Finding the pressure that gives MnGa4FeO8 (F-43m) the wanted mean nearest-neighbour distance

At which pressure does MnGa4FeO8 (F-43m) have a mean nearest-neighbour distance of 1.993 Å? We accept a deviation of 0.002 Å. The calculations use PBEsol in VASP. You can run the calculation at 0, 3, 6 and 9 GPa, but at no other setting.

First we calculate at 0 GPa. This gives 1.997 Å. The value so far is too high. Since pressure usually brings the atoms closer together, we move to 3 GPa. It gives 1.986 Å. No setting meets the tolerance. The neighbouring settings 0 GPa and 3 GPa give results on either side of 1.993 Å. The better of the two is 0 GPa, at 1.997 Å. Linear interpolation puts the target near 1.1 GPa.